Finding the pressure at which Pb5Te4S (I4/mmm) reaches a target volume per atom

The aim here is to find the pressure at which the volume per atom of Pb5Te4S (I4/mmm) equals 30.964 Å³ to within 0.100 Å³. The calculations use PBEsol as implemented in VASP 6.6.1. Calculations are available only at 0, 1.5, 3 and 4.5 GPa.

The first run, at 0 GPa, gives 31.986 Å³. It is known that pressure lowers the volume per atom. Given a result that is too high, the search continued with 3 GPa, which gave 30.215 Å³. A linear estimate from the last two runs places the target near 1.7 GPa. The closest setting that can be used is 1.5 GPa, and it yields 31.031 Å³. This meets the target 30.964 Å³ within the tolerance, and no further run is needed.